# Solution sheet: mean nearest-neighbour distance of crystals of four elements

We look for a crystal with a mean nearest-neighbour distance of 2.23 Å, allowing 0.03 Å. There are 12 candidates, all crystals of four elements. The calculations use PBE in CP2K 2026.2, one candidate at a time. The table below gives the known mean atomic mass of each candidate.

| candidate | mean atomic mass (u) |
|---|---|
| PdIrSiGe (Pm) | 99.84 |
| HfTiSiGe (Pm) | 81.77 |
| Mg4HfSiO8 (C2/m) | 30.84 |
| KNa2AlF6 (Fm-3m) | 22.60 |
| NbBiN2Cl2 (Cmmm) | 66.80 |
| Sc3CdAg2Sn3 (Amm2) | 91.02 |
| CaMgZn4As4 (P2/m) | 62.56 |
| NaLi7HfO6 (P1) | 23.07 |
| Sr2TiNbO6 (P4/mmm) | 41.20 |
| MgTi2PbO6 (I4mm) | 42.32 |
| HfTiSn2O6 (Amm2) | 55.98 |
| V4ZnPbC2 (P-6m2) | 62.55 |

We choose by mean atomic mass. For crystals of four elements, a higher mean atomic mass has mostly gone with a larger mean nearest-neighbour distance.

The calculation for NaLi7HfO6 comes first. It gives a mean nearest-neighbour distance of 1.95 Å. Too low. Next is MgTi2PbO6, whose mean atomic mass is higher (42.32 u). The result is 1.95 Å. The result is below the target. We pick a crystal with a higher mean atomic mass. This is NbBiN2Cl2, at 66.80 u. It gives 2.27 Å. The last two results give a straight line. The target lies at a mean atomic mass of about 63.74 u. Of the candidates left, CaMgZn4As4 is closest (62.56 u). It gives 2.61 Å. The rule of thumb did not hold for CaMgZn4As4. Its result moved away from the target. The mean atomic mass is not all that counts. The search goes on. To bring the value down, we pick a crystal with a lower mean atomic mass, HfTiSn2O6 at 55.98 u. It gives 1.99 Å. Draw a straight line through the last two results. It meets the target at a mean atomic mass of about 58.53 u. So we try V4ZnPbC2, whose mean atomic mass is 62.55 u. It gives 2.25 Å. This crystal fits. The search stops here.